Here the aim was a transverse speed of sound of 3.95 km/s, within 0.05 km/s, among 11 crystals that contain tungsten. Each candidate was calculated in turn at the PET-OMAD-S level in UPET 0.3.1.

Known values of the mean atomic mass for all candidates are given in the following table.

| candidate | structure | mean atomic mass (u) |
|---|---|---|
| WSi3O8 | Cmmm | 33 |
| WMoSi2Ge2 | P4mm | 80 |
| WAs2 | C2/m | 111 |
| Re6WMo | P-6m2 | 175 |
| HfWO4 | Pmmm | 71 |
| WMoN2 | P-3m1 | 77 |
| WMoSi2Ge2 | Cm | 80 |
| TaNb2WC2 | P3m1 | 96 |
| Ti2WSi2Ge4 | C2 | 70 |
| W2MoSi4Ge2 | Fmm2 | 80 |
| WSiGe | C2/m | 95 |

In earlier results for crystals that contain tungsten, those with a higher mean atomic mass were mostly found to have a lower transverse speed of sound, and the candidates were selected accordingly.

With WSiGe as the first candidate, the transverse speed of sound is 3.72 km/s.

Next, WMoSi2Ge2 (Cm) was chosen for its lower mean atomic mass of 80 u, since the previous value was too low. It yields 3.94 km/s.

With this result within the tolerance, the crystal meets the target of 3.95 km/s, and no further candidates were examined.